Goal: a work function of 4.85 eV, within 0.08 eV, among 11 films with (100) faces that contain arsenic. Candidates are calculated singly with PBE in the unnamed plane-wave code. The mean nearest-neighbour distance of every candidate is already known from earlier calculations. The table lists these values.

```
candidate         crystal structure                    film  mean nearest-neighbour distance (Å)
FeMoAs2(100)                 Pmn2_1                   5.0 Å                               2.3133
WAs2(100)                      C2/m                  12.0 Å                               2.5779
Sr8Ca4As6O3(100)                  –  7 Å, Ca at the surface                               2.7428
Ba4Sr8As6O3(100)                  –  7 Å, Ba at the surface                               2.7631
Sr8Pb4As6O3(100)                  –  7 Å, Pb at the surface                               2.7141
Al5GaAs6(100)                  C2/m                  20.0 Å                               2.6058
AlFe6AsN2(100)                I-42m                   5.2 Å                               1.9252
GdCuAs2(100)                 P4/nmm                   7.9 Å                               2.5652
Sr4As2O(100)                 I4/mmm                  12.2 Å                               2.7422
TaNbAsP(100)                   Imm2                   6.7 Å                               2.4937
CsRb4Ca2As3(100)             I4/mmm                   8.2 Å                               3.3045
```

The choice of candidate rests on a trend from earlier results for films with (100) faces that contain arsenic. Those with a larger mean nearest-neighbour distance mostly show a smaller work function.

For the first candidate, TaNbAsP(100), the result is 4.64 eV.

Below the target: the next choice is FeMoAs2(100), with a smaller mean nearest-neighbour distance of 2.3133 Å, giving 4.87 eV.

With 4.87 eV, FeMoAs2(100) meets the target after two runs.